Locating a desired elastic constant C12 among crystals of space group R3m

The question here is which of 14 crystals of space group R3m has an elastic constant C12 of 109.20 GPa, within 4.00 GPa. I calculated the elastic constant C12 for one candidate at a time with PET-OMat-S in UPET.

For each candidate, the volume per atom was already available from earlier calculations. These values are as follows.

```
candidate    volume per atom (Å³)
Y2MgP2Br2                    29.1
SrTiNi2As2                   18.8
Hf2TiNb2N5                   11.0
Ga5Bi2Sb3                    31.5
FeSbO3                       13.8
AlBSb2                       24.2
ZnIrP2                       19.3
VCoNiSi3                     13.2
GeSn4Te4S                    30.7
Al2In5Sb2N5                  18.8
Al5Sb4As                     28.9
Ga4InBi5                     35.2
TlGeI3                       46.4
CuGeAsSe                     22.6
```

For crystals of space group R3m, earlier results indicate that the elastic constant C12 is mostly lower where the volume per atom is larger. I chose the candidates accordingly.

A first calculation for AlBSb2 gave 32.63 GPa.

As the result was below the target, the next candidate needed a smaller volume per atom. Hf2TiNb2N5, with 11.0 Å³, gave 166.18 GPa.

To bring the value down, I chose CuGeAsSe, whose volume per atom is larger at 22.6 Å³. Its result was 46.13 GPa.

To bring the value up, I chose VCoNiSi3, whose volume per atom is smaller at 13.2 Å³. Its result was 110.82 GPa.

Its value matches the target of 109.20 GPa within the tolerance, so this is the crystal I was looking for.